Biaxial strain in its plane and the minimum direct gap of WS2 (single layer)

For WS2 (single layer), we look for the biaxial strain in its plane at which the minimum direct gap equals 1.87 eV within a tolerance of 0.01 eV. The answer is found by running PBEsol calculations in ABINIT at several settings. Calculations in this data set can be run only at 0, +0.5, +1 and +2 %, and no intermediate settings are available.

Starting at +1 %, the value obtained is 1.79 eV. Being too low, this first value calls for a second run to find the direction. At 0 % the result is 1.93 eV. According to a linear estimate based on the last two runs, the target is reached at about +0.43 %. The nearest available setting is +0.5 %, where the result is 1.86 eV. This meets the target of 1.87 eV within the tolerance, and the search stopped after three runs in total.